For NbAs2 (C2/m), the surface energy should come to 1.49 J/m², within 0.02 J/m², and the task is to find the thickness of a film with (100) faces that does this. Calculations are made with r2SCAN in VASP 6.6.1. Runs are possible only at the following settings: 4.1, 8.1, 12.2 and 16.3 Å.

At 4.1 Å the result is 1.08 J/m². Only one direction is open now. The first run used the setting at the edge of the range and fell short, so the next run uses 12.2 Å. Its result is 1.55 J/m².

Between 4.1 Å and 12.2 Å the value passes the target, so 8.1 Å is next. It gives 1.50 J/m². That is close enough to the target of 1.49 J/m², and the search stops after three runs.